Using GLLB-SC in GPAW, we look for the biaxial strain in the (0001) plane at which the band gap of GeBi2Sb2Te7 (P-3m1) equals 0.536 eV to within 0.009 eV. We took the structures as relaxed with rev-vdW-DF2 and did not relax them again. Only the settings 0, +1, +2 and +3 % can be computed, and the search is restricted to these values.

The first run, at 0 %, gives 0.605 eV. Because the first run already sat at the end of the range and came out too high, every remaining setting lies on one side of it. We therefore continued with +1 % and obtained 0.539 eV. Since this is within the tolerance, we stop here.